## Crystals that contain aluminium with a desired bulk modulus

Which of 14 crystals that contain aluminium has a bulk modulus of 148 GPa, within 6 GPa? We calculate the bulk modulus one candidate at a time with PBEsol in Quantum ESPRESSO. From earlier calculations, the candidates have the following formation energies:

| candidate | structure | formation energy (eV/atom) |
|---|---|---|
| BeAlNi2 | Heusler | -0.51 |
| Al2GaAsP2 | Imm2 | -0.47 |
| AlHgAsSe | R3m | -0.34 |
| ScAlAg2 | Heusler | -0.38 |
| Y3Al4Ni | Im-3m | -0.19 |
| LiAl2Ir | Heusler | -0.71 |
| MgZnAl4O8 | F-43m | -2.88 |
| AlBP2 | P3m1 | -0.20 |
| TiAl2 | Cmcm | -0.36 |
| AlGa2BN4 | P-42m | -0.82 |
| AlFe3H | Pm-3m | -0.21 |
| TiAlNi2 | Heusler | -0.63 |
| AlPSe4 | I-4 | -0.35 |
| AlIn2N3 | P3m1 | -0.41 |

The choice is guided by earlier results for crystals that contain aluminium: those with a higher formation energy mostly have a lower bulk modulus.

The first candidate, BeAlNi2, gives 180 GPa.

Since the value lies above the target, we turn to Y3Al4Ni, whose formation energy is higher at -0.19 eV/atom. It gives 72 GPa.

Joining the last two results by a straight line gives a formation energy of about -0.42 eV/atom for the target. AlIn2N3, with -0.41 eV/atom, is nearest and gives 152 GPa.

This is the crystal sought, found after three runs.